The goal here is to find the biaxial strain in the (001) plane at which Ba2TiPbO6 (Fm-3m) has a mean nearest-neighbour distance of 2.139 Å, within 0.003 Å. We answer this with PBEsol, using VASP. Keep in mind that the settings are fixed in advance. Only -3.6, -2.4, -1.2 and 0 % can be used.

A first calculation at 0 % yields 2.175 Å. We know that stretching a crystal usually moves its atoms apart. With the current value too high, this points to -2.4 % as the next setting, which gives 2.140 Å. With this result close enough to 2.139 Å, the search ends after two runs.